MgPbSeS (P-6m2): control of the density by variation of the biaxial strain in the (0001) plane

Runs at different values of the biaxial strain in the (0001) plane were performed with PET-MAD-S 1.6+D3(BJ) in UPET in order to bring the density of MgPbSeS (P-6m2) to 6.21 g/cm³, within 0.01 g/cm³. Runs can be carried out at -0.8, 0, +0.8 and +1.6 % and at no other settings.

The initial run is performed at +0.8 % and gives 6.07 g/cm³. Because stretching a crystal usually lowers its density, and the current value is too low, the search was moved to 0 %. There, 6.14 g/cm³ was obtained. The straight line through the two latest values crosses the target at roughly −0.80 %. Accordingly, −0.8 % is chosen as the nearest available setting, and 6.22 g/cm³ is obtained. The target value, 6.21 g/cm³, is thus reached within the tolerance, and the search was stopped.